To find which of 12 crystals of space group P-4m2 reaches a bulk modulus of 134.33 GPa, to within 2.00 GPa, the candidates go through PET-MAD-S 1.6 calculations in UPET one at a time. From earlier calculations, the volume per atom of each candidate is already known:

| candidate | volume per atom (Å³) |
|---|---|
| AlGaIn2Sb2As2 | 28.64 |
| ZnCdTe2 | 31.71 |
| BeHgS2 | 19.51 |
| ZnPbP2 | 24.03 |
| InCuSe2 | 24.57 |
| Cd4TeSeS2 | 28.48 |
| Ca3Hf3Ge2C2 | 19.50 |
| MgZnO2 | 11.82 |
| LiIn3Sb2Te2 | 34.04 |
| Cd2SeS | 27.04 |
| Hg2SeS | 27.93 |
| Ca3Zr3In2N2 | 20.26 |

Among crystals of space group P-4m2, a larger volume per atom has mostly gone with a lower bulk modulus in earlier results, and the search uses this to pick candidates.

The first candidate is ZnPbP2, with a bulk modulus of 64.28 GPa. That is too low, so the next candidate should have a smaller volume per atom: MgZnO2, at 11.82 Å³. It gives 133.72 GPa. That is close enough to the target to end the search, after two runs, with this crystal.